## Which of the films with (100) faces that contain selenium meets a target ionisation energy

The aim is to find, among 8 films with (100) faces that contain selenium, one with an ionisation energy of 4.0 eV, within 0.1 eV. Candidates are calculated one by one with PBEsol in GPAW.

From earlier calculations, the candidates have the following mean nearest-neighbour distances:

```
candidate        crystal structure    film  mean nearest-neighbour distance (Å)
AlInTl2Se4(100)              I-42m   4.0 Å                               2.6637
Cd3Te2Se(100)                I-4m2   6.8 Å                               2.6828
LiGaSeS(100)                Pmn2_1   5.8 Å                               2.3287
Cd3SeS2(100)                  Imm2   8.4 Å                               2.4883
SrAlGaSe4(100)              P4/nbm  15.3 Å                               2.5194
RbLiSe(100)                 P4/nmm  20.5 Å                               2.8459
Cd5SeS4(100)                  Imm2   8.3 Å                               2.4788
GePbSeS(100)                Pmn2_1   8.1 Å                               2.5811
```

Earlier results for films with (100) faces that contain selenium show that a larger mean nearest-neighbour distance mostly goes with a lower ionisation energy. This guides the choice.

1. First calculated is Cd3SeS2(100): 5.9 eV.
2. The value exceeds the target, which points to a larger mean nearest-neighbour distance. RbLiSe(100), with 2.8459 Å, gives 4.0 eV.

With this result, the crystal sought is found after two runs.